Among 10 crystals of space group R-3, we look for one with a minimum direct gap of 5.16 eV, to within 0.20 eV. Candidates are calculated one after another with HSE06 in VASP 6.6.1.

Previous calculations supply the formation energy for all candidates. They are collected in the following table.

| candidate | formation energy (eV/atom) |
|---|---|
| Sc6TeO12 | −3.259 |
| La2ScAlO6 | −3.595 |
| BaBiO3 | −1.839 |
| Y2ZnNiO6 | −2.384 |
| ZnGeSe3 | −0.316 |
| InPF6 | −2.569 |
| La2AlInO6 | −3.028 |
| VAgO3 | −1.716 |
| Ba2LaTaO6 | −3.243 |
| CaSnO3 | −2.341 |

For crystals of space group R-3, earlier results link formation energy and minimum direct gap: where the formation energy is higher, the minimum direct gap is mostly smaller. This trend guides the choice.

Starting with La2AlInO6, the minimum direct gap comes out as 6.05 eV.

The value exceeds the target. A crystal with a higher formation energy is next, InPF6 with −2.569 eV/atom, and it gives 6.06 eV.

The rule of thumb fails for InPF6, whose result moved away from the target. The formation energy is therefore not the only thing that counts. To bring the value down, a crystal with a higher formation energy is chosen. This is CaSnO3 (−2.341 eV/atom), which gives 5.16 eV.

That meets the tolerance. The search ends here after three runs.